# Finding a crystal with the right density among crystals of space group P3m1

The question here is which of 12 crystals of space group P3m1 has a density of 5.31 g/cm³, within 0.30 g/cm³. We calculate the density one candidate at a time with PBEsol in VASP.

To guide the choice we have the mean atomic mass for all candidates, as listed here.

| candidate | mean atomic mass (u) |
|---|---|
| Ni3PtSiSn | 86.33 |
| CuAg | 85.71 |
| MgCd5SeS5 | 68.80 |
| Si2Ge3C3 | 38.76 |
| Mg5PbS6 | 43.42 |
| Al3CuAg | 50.47 |
| Mg4Se3S | 45.77 |
| TiHgCO | 69.12 |
| CoPd2W2Si4 | 83.53 |
| Si3Ge4Pb | 72.75 |
| Zn5HgTe4Se2 | 99.65 |
| Al6Sb2AsP3 | 47.77 |

For crystals of space group P3m1, earlier results suggest that a higher mean atomic mass mostly goes with a higher density. That tells us which candidate to try. Our first choice is CoPd2W2Si4, and we get 9.30 g/cm³. The result exceeds the target. The next choice, Al3CuAg, has a lower mean atomic mass of 50.47 u and gives 5.24 g/cm³. That settles it: this is the crystal we were looking for, found after two runs.